Question: which of 10 crystals that contain hafnium has a band gap of 2.477 eV, within 0.200 eV? The band gap is calculated with HSE06 in VASP, one candidate at a time. Geometries were not relaxed here. They were taken from a relaxation with r2SCAN. The mean atomic mass of each candidate is already known:

```
candidate   structure  mean atomic mass (u)
NaHf2FeO6        Amm2                  53.2
HfTi2Pb3O9         Pm                  69.3
KHf2BiO6         Amm2                  70.1
HfZnCu2Se4      I-42m                  85.9
Zr2HfSnO8        C222                  50.6
Zr2HfGeO8        C222                  46.8
Zr3HfO8          Pmm2                  48.3
Sr2ZrHfP4         P-1                  71.1
HfPtSn2Se8       C2/m                 103.6
HfTiO4           R-3m                  48.4
```

For crystals that contain hafnium, earlier results indicate that the band gap is mostly smaller where the mean atomic mass is higher. The search uses this to decide which candidate to try.

The search starts with Zr2HfGeO8. The result is 5.390 eV.

Above the target. A higher mean atomic mass is needed, so Sr2ZrHfP4 comes next, with 71.1 u. Its result is 0.000 eV.

By a straight line through the two latest results, the target lies near a mean atomic mass of 59.9 u. NaHf2FeO6 is closest among the rest, at 53.2 u, and gives 2.599 eV.

This crystal meets the target. Done.